**Search for a given ionisation energy among films with (0001) faces**

Which of 10 films with (0001) faces has an ionisation energy of 2.4 eV, within a tolerance of 0.1 eV? To answer this, the ionisation energy is computed for each candidate in turn with LDA in SIESTA 5.4.2.

The band gaps of the candidates are known from previous calculations and are given below.

| candidate | crystal structure | film | band gap (eV) |
|---|---|---|---|
| Sb(0001) | R-3m | 3.7 Å | 0.9 |
| Rh2O3(0001) | R-3c | 9.3 Å | 0.4 |
| Na3P(0001) | P6_3/mmc | 17.5 Å | 0.6 |
| Ge5S4O6(0001) | – | 10 Å, S at the surface | 1.3 |
| Si3N4(0001) | P6_3/m | 4.4 Å | 1.2 |
| Na3Bi(0001) | P6_3/mmc | 4.8 Å | 0.3 |
| GeO2(0001) | P3_121 | 9.4 Å | 2.7 |
| MgO(0001) | – | 11 Å, Mg at the surface | 3.4 |
| Mg3Zn2O5(0001) | – | 11 Å, Zn at the surface | 2.3 |
| In2O3(0001) | R-3c | 4.9 Å | 1.3 |

Earlier results for films with (0001) faces show that those with a larger band gap mostly have a higher ionisation energy, and this tendency guides the choice of candidates. The first calculation concerns Mg3Zn2O5(0001) and yields an ionisation energy of 6.2 eV. This result is too high, so a crystal with a smaller band gap is taken next: Na3Bi(0001), whose band gap is 0.3 eV. It gives 2.5 eV. The value lies within the tolerance of the target, and the crystal sought has been identified after two runs.